The search concerns Fe5Co4Ni (R-3m): which biaxial strain in the (0001) plane gives a density of 8.169 g/cm³, within 0.010 g/cm³? It is carried out with EAM in LAMMPS. The available settings are limited to 0, +0.75, +1.5 and +2.25 %.

The first run is made at 0 %. Result: 8.354 g/cm³. The value so far is too high. Since stretching a crystal usually lowers its density, +0.75 % was run next. It gave 8.263 g/cm³. A straight line through the two latest results meets the target at about +1.52 %. The setting +1.5 % is taken as nearest and gives 8.170 g/cm³. This is close enough to the target. The search was completed in three runs.